For CsAu (CsCl type), the strain along [001] under uniaxial stress is sought at which the volume per atom comes to 39.685 Å³ (within 0.050 Å³). The runs use PBE+D4 in CP2K. Only the settings -2.4, -1.2, 0, +1.2 and +2.4 % are available for runs.

At 0 % the first run gives 40.149 Å³.

So far the value is too high, and stretching a crystal usually gives it more volume. Hence the next run uses -1.2 %. Result: 39.922 Å³.

Drawing a straight line through the last two results puts the target near -2.5 %. The run at -2.4 %, the nearest setting, gives 39.691 Å³.

This matches the target of 39.685 Å³ within the tolerance, so the search ends after three runs.

Summary of all runs, in chronological order:

| strain (%) | volume per atom (Å³) |
|---|---|
| 0 | 40.149 |
| -1.2 | 39.922 |
| -2.4 | 39.691 |